## Selecting from crystals that contain lithium by minimum direct gap

This search identifies, among 11 crystals that contain lithium, a crystal whose minimum direct gap equals 0.66 eV within 0.10 eV, calculating one candidate at a time (TPSS, VASP 6.6.1). The underlying crystal structures were obtained by relaxation with PBE.

For guidance, the mean atomic mass of each candidate is listed:

```
candidate   structure  mean atomic mass (u)
Li3PO4         Pmn2_1                 14.47
LiTaO3            R3c                 47.18
Na2LiAg2F5       Imm2                 36.37
Li2TaNbO6          R3                 38.37
LiBiO3           R-3c                 52.78
Li3As           Fm-3m                 23.94
SrLiN        P4_2/mmc                 36.19
Li5TaO5          C2/m                 26.88
Li2TaVO6           R3                 34.18
NaLiAl2O4          Pc                 18.49
LiLaSn2O6      P4/mmm                 47.93
```

The choice is guided by earlier results for crystals that contain lithium: those with a higher mean atomic mass mostly have a smaller minimum direct gap.

We start with Li2TaNbO6, whose minimum direct gap comes out as 3.64 eV. The result exceeds the target. Next is LiBiO3, with a higher mean atomic mass of 52.78 u, which yields 0.70 eV. This crystal fulfils the requirement, and the search is complete after two runs.